## Target volume per atom of GeSnTeSe (Pmm2): scan over biaxial strain in the (001) plane

We searched for the biaxial strain in the (001) plane that brought the volume per atom of GeSnTeSe (Pmm2) to 27.772 Å³, within 0.040 Å³, using PBEsol calculations in VASP 6.6.1. Only the settings -0.75, 0, +0.75 and +1.5 % were accessible to the calculations.

The first run, at 0 %, gave 27.499 Å³. The result was too low, and it is known that stretching a crystal usually gives it more volume. The search therefore moved to +0.75 %, which gave 27.752 Å³. The value fell within the tolerance around the target of 27.772 Å³, which ended the search.